For SiO2 (P3_121) we set out to find the pressure at which its change in volume per atom reaches -10.916 %, within 0.600 %, by calculation with BKS in LAMMPS. Our runs are restricted to 3, 6, 9 and 12 GPa, which means any answer must come from among these points.

Our starting point was 12 GPa, where the calculation gave -17.435 %. Since the first result was too low and had come from a setting at the edge of the range, every remaining candidate lay on a single side of it. The search moved to 6 GPa, and this run gave -10.581 %.

That is close enough to the target of -10.916 %, and no further runs were needed. Interpolating between the runs, we estimate that exactly -10.916 % would be reached at about 6.29 GPa.